For SiGe (Pmma), the biaxial strain in the (100) plane is changed until the mean nearest-neighbour distance comes to 2.394 Å, within 0.003 Å. Method: PW91. Program: VASP. Runs are available only at -2.4, -1.2, 0, +1.2 and +2.4 %.

The first run is at 0 %. It gives 2.409 Å. So far the value is too high. The search moves to −1.2 % because stretching a crystal usually moves its atoms apart. Result: 2.395 Å. This meets the target of 2.394 Å. No further runs.